**Selecting from crystals of space group P-4m2 that contain phosphorus by Debye temperature**

Calculations with PET-OMat-S in UPET were made, one candidate at a time, to find which of 15 crystals of space group P-4m2 that contain phosphorus reached a Debye temperature of 258.2 K, within 20.0 K. Before the search, the volume per atom of every candidate was available from earlier work, and these values were tabulated as follows.

```
candidate,volume per atom (Å³)
GaInP2,23.560
In3AsP2,27.482
Co2PCl,14.745
Al2PN,15.048
In2AsP,28.017
In2SbP,31.281
Al2SbP,25.189
Al2AsP,22.151
B2PN,8.771
In4SbAsP2,29.618
GaBP2,15.918
GaAlP2,20.873
InBP2,18.046
Al3AsP2,21.721
B2SbP,14.803
```

In selecting candidates, I relied on the trend found earlier for crystals of space group P-4m2 that contain phosphorus: those with a larger volume per atom mostly showed a lower Debye temperature.

The calculation for In2SbP, the first candidate, gave 228.3 K. Since the result was too low, the next candidate was chosen with a smaller volume per atom. This was In4SbAsP2 (29.618 Å³), which gave 237.6 K. The last two results, joined by a straight line, pointed to a volume per atom of about 25.934 Å³. The nearest remaining candidate, Al2SbP with 25.189 Å³, gave 362.6 K. A linear estimate from the last two results put the target near a volume per atom of 28.888 Å³. The closest remaining candidate was In2AsP (28.017 Å³), which gave 261.6 K. This was the crystal that had been sought, and the search ended there.